Which of 11 crystals that contain titanium has a density of states near the Fermi level of 0.337 states/eV per atom, within 0.020 states/eV per atom? This was determined by calculating the density of states near the Fermi level of one candidate at a time in GPAW 26.7.0 with PBE.

Values of volume per atom known from earlier calculations are listed below for each candidate:

```
candidate            volume per atom (Å³)
TiAl4W (F222)                      16.008
TiNbAl2Cu4 (P4/mmm)                14.013
Ti4PtSi3 (Pm)                      15.728
TiNbAl4 (F222)                     16.789
TiAlCoAg (P4mm)                    14.677
TiTa2CrN4 (P3m1)                   12.308
Ti4ZnPbC2 (P-6m2)                  14.820
Ti2AlCu (Pmmm)                     15.294
TiNbC2 (R-3m)                      10.720
CaTiBePb2 (P4/nmm)                 23.614
TiRuO4 (Cmmm)                      10.791
```

Previous results on crystals that contain titanium were used as a guide. For these, a larger volume per atom has mostly been accompanied by a higher density of states near the Fermi level.

1. For CaTiBePb2, taken as the first candidate, 0.535 states/eV per atom is obtained.
2. Too high a value is obtained, so the search moves to a smaller volume per atom. TiNbAl4, at 16.789 Å³, gives 1.037 states/eV per atom.
3. The result for TiNbAl4 moved away from the target, against the rule of thumb, so volume per atom is evidently not all that matters. The search is continued. To bring the result down, TiNbC2 was tried, having a smaller volume per atom of 10.720 Å³. It gives 0.323 states/eV per atom.

With the target of 0.337 states/eV per atom matched within tolerance, the search ends at this crystal after three runs.